Which of 10 crystals of three elements has a band gap of 2.557 eV, within 0.100 eV? I calculate the band gap with r2SCAN+SOC in VASP, one candidate at a time. For each candidate I already have the mean atomic mass, shown in the table below.

| candidate | mean atomic mass (u) |
|---|---|
| HfMoN2 (P-6m2) | 76 |
| TiGeO3 (P4mm) | 34 |
| Sn3PbSe4 (Pm-3m) | 110 |
| ZrMoN2 (P-6m2) | 54 |
| Sr3CdO4 (Pm-3m) | 55 |
| BaSr3O4 (Pm-3m) | 58 |
| In5Sb3As2 (I-4m2) | 109 |
| CaTiO3 (P4mm) | 27 |
| GeSiC2 (P-4m2) | 31 |
| GaInTe3 (R32) | 113 |

I choose the candidates using a trend from earlier results: among crystals of three elements, the band gap is mostly smaller where the mean atomic mass is higher. The first candidate is Sn3PbSe4, and its band gap comes out as 0.000 eV. I need a higher value, so I go to a crystal with a lower mean atomic mass. For TiGeO3, with 34 u, I get 1.906 eV. Since the value is too low, I move to CaTiO3, whose mean atomic mass is lower at 27 u. The result is 2.543 eV. This is the crystal I was after, which ends the search.